# Pressure and the exciton binding energy of SiO2 (P3_221)

For SiO2 (P3_221), the question was at which pressure its exciton binding energy would equal 0.908 eV, within 0.010 eV. It was answered with HSE06+BSE calculations run in VASP. Before these calculations, all structures were relaxed with r2SCAN. The settings open to the runs were limited to 0, 4, 8 and 12 GPa.

A first run was made at 0 GPa, giving 1.149 eV. The value from the first run, made at the edge of the available settings, was too high. This left settings on one side only. 8 GPa came next and gave 0.980 eV. The straight line through the two latest points met the target at about 11.4 GPa. At 12 GPa, the nearest available setting, the result was 0.912 eV. The target of 0.908 eV was reached at 12 GPa, with 0.912 eV, after three runs.

The following table records every run described above, in order of execution.

```
pressure (GPa)  binding energy of the lowest direct exciton (eV)
0                                                          1.149
8                                                          0.980
12                                                         0.912
```